## Matching a wanted volume per atom within crystals that contain lutetium

Using PBEsol in GPAW, we calculate the volume per atom of 11 crystals that contain lutetium one after the other until one of them comes within 0.4 Å³ of 18.9 Å³.

For every candidate we already know the mean atomic mass, as listed below.

```json
[
  {"candidate": "LuSbAs", "structure": "C2", "mean atomic mass (u)": 123.9},
  {"candidate": "LuPO4", "structure": "P6_222", "mean atomic mass (u)": 45.0},
  {"candidate": "La5LuO9", "structure": "R3", "mean atomic mass (u)": 67.6},
  {"candidate": "LuCd", "structure": "CsCl type", "mean atomic mass (u)": 143.7},
  {"candidate": "La2LuY3O9", "structure": "P3m1", "mean atomic mass (u)": 57.6},
  {"candidate": "LuYO3", "structure": "P6_3/mmc", "mean atomic mass (u)": 62.4},
  {"candidate": "LaLuAl2O6", "structure": "I-42m", "mean atomic mass (u)": 46.4},
  {"candidate": "LuScAl2Se6", "structure": "P2_1/c", "mean atomic mass (u)": 74.8},
  {"candidate": "LuF3", "structure": "P-3m1", "mean atomic mass (u)": 58.0},
  {"candidate": "Lu2CoRhC2", "structure": "Pmmm", "mean atomic mass (u)": 89.3},
  {"candidate": "LuMg3Sc2", "structure": "P-3m1", "mean atomic mass (u)": 56.3}
]
```

For crystals that contain lutetium, earlier calculations show that the volume per atom is mostly larger where the mean atomic mass is higher. We made use of this trend when choosing candidates.

We start with LaLuAl2O6, which gives 10.4 Å³.

Too low, so we move to a higher mean atomic mass. The candidate LuSbAs has 123.9 u and gives 22.9 Å³.

The next candidate is chosen with a straight line through the last two results, which meets the target at a mean atomic mass of about 99.1 u. This is closest to Lu2CoRhC2 (89.3 u), which gives 14.4 Å³.

It is worth recording how this search ended. The runs completed so far, read alongside the search rule, indicate that the crystal we are looking for should have a mean atomic mass between 89.3 u and 123.9 u. None of the remaining candidates lies in that window, so the search closes without a result. Of the crystals computed, LuSbAs came closest, with 22.9 Å³.